**A target band gap among crystals that contain zinc**

The target is a band gap of 0.622 eV, within 0.070 eV. The candidates are 14 crystals that contain zinc. Each is calculated in turn with LDA in the unnamed plane-wave code.

The formation energies below are taken from earlier calculations, one per candidate.

```
candidate	formation energy (eV/atom)
Zn6TeSe3S2 (P3m1)	-0.66
ZnAl2SiO6 (I4/m)	-2.28
Zn2Cd4Te4SeS (C2)	-0.44
ZnGa2SiO6 (I4/m)	-1.87
ZnHg (P4/mmm)	0.09
Zn2AsBr (R3m)	-0.39
ZnBe5O6 (Cm)	-2.78
ZnCdTeSe (R3m)	-0.41
ZnPd3 (P6_3/mmc)	-0.30
Zn5CdSe6 (P3m1)	-0.63
MgZn3Pb2Se6 (P31m)	-0.54
Zn4TeSe2S (I-42m)	-0.64
ZnSnSe2 (R3m)	-0.39
ZnHgPd6 (P-6m2)	-0.21
```

We limit the rule to crystals that contain zinc. For these, earlier results show that a higher formation energy mostly means a smaller band gap. The next candidate is chosen accordingly. The first candidate is Zn2AsBr. Its band gap comes out as 0.000 eV. The result lies below the target. So we move to a lower formation energy. Zn6TeSe3S2, with -0.66 eV/atom, gives 0.301 eV. Too low. The next candidate needs a lower formation energy. We take ZnAl2SiO6, at -2.28 eV/atom. The result is 1.849 eV. This is too high. So a crystal with a higher formation energy comes next. That is ZnGa2SiO6, with a formation energy of -1.87 eV/atom. It gives 1.035 eV. Conclusion: the search finds no crystal. The target is 0.622 eV. By the results and the search rule, this requires a formation energy between -1.87 eV/atom and -0.66 eV/atom. No untried candidate has a formation energy in that range. Zn6TeSe3S2 came closest, with 0.301 eV.